This section looks for the thickness of a hydrogen-capped film with (110) faces that brings the minimum direct gap of SnC (zinc blende) to 1.92 eV within 0.04 eV. Each run is a PBEsol calculation in SIESTA. Calculations are limited to this set: 5.4, 7.2, 9 and 10.8 Å.

The first setting is 5.4 Å, which gives 2.60 eV. The first run, at the outermost setting, gave a value that is too high. With that, the search can only move in one direction. Next comes 9 Å, with a result of 1.92 eV. This is within the tolerance of the target, so the search stops here.